# Finding the pressure at which SnS (GeS type) reaches a given shortest interatomic distance

We want to find the pressure that brings the shortest interatomic distance of SnS (GeS type) to 2.62 Å, with a tolerance of 0.01 Å, using PBE+D3(BJ) calculations in the unnamed code. Runs are available only at -2, -1, 0, 2.1, 4.5, 9, 15, 22.5 and 30 GPa, and no intermediate settings may be used.

The first run, at 0 GPa, gives 2.64 Å. At this stage the value is too high. It is known that pressure usually brings the atoms closer together, and so the setting 2.1 GPa should bring the value closer to the target. The run gives 2.62 Å. This falls within the tolerance, and with it the search ends after two runs in all.